# Tuning the mean nearest-neighbour distance of Ga6Te3Se2S (single layer) by biaxial strain in its plane

At which biaxial strain in its plane does the mean nearest-neighbour distance of Ga6Te3Se2S (single layer) reach 2.5196 Å, within 0.0010 Å? Calculations with PBE in GPAW 26.7.0 answer this. Values are available at 0, +1, +2 and +3 %. Other settings have no entries.

Run 1 is at 0 %. The result is 2.5034 Å. The current value is too low. The next setting is +1 %, because stretching a crystal usually moves its atoms apart. The result is 2.5115 Å. A linear estimate from the last two runs gives about +2.0 %. We run at the nearest setting, +2 %, and get 2.5198 Å. The run at +2 % gives 2.5198 Å and meets the target of 2.5196 Å. It took three runs in all.